The aim is a density of states near the Fermi level of 0.68 states/eV per atom (within 0.01 states/eV per atom) among 12 crystals of space group P-3m1 that contain antimony. r2SCAN calculations in VASP 6.6.1 treat one candidate at a time. Before the present calculations, each structure was relaxed with PBEsol. For every candidate, mean atomic mass is known in advance:

```
candidate	mean atomic mass (u)
In2AuSb3	132.0
NbPb2SbTe6	139.5
CaMn2Sb2	78.7
YMn2Sb2	88.5
ScMn2Sb2	79.7
In3Sb2As	110.5
SrZn2Sb2	92.4
CuAuSb2	126.0
AlIn2Sb3	103.7
CrFeSb2	87.8
SrMn2Sb2	88.2
LuMn2Sb2	105.7
```

For crystals of space group P-3m1 that contain antimony, earlier results show that a higher mean atomic mass mostly goes with a lower density of states near the Fermi level. This trend guides the choice of the next candidate. First in line is ScMn2Sb2, with a density of states near the Fermi level of 0.61 states/eV per atom. A lower mean atomic mass is needed, and CaMn2Sb2 (78.7 u) is calculated next, returning 0.68 states/eV per atom. The result matches the target of 0.68 states/eV per atom, so this crystal is the one sought.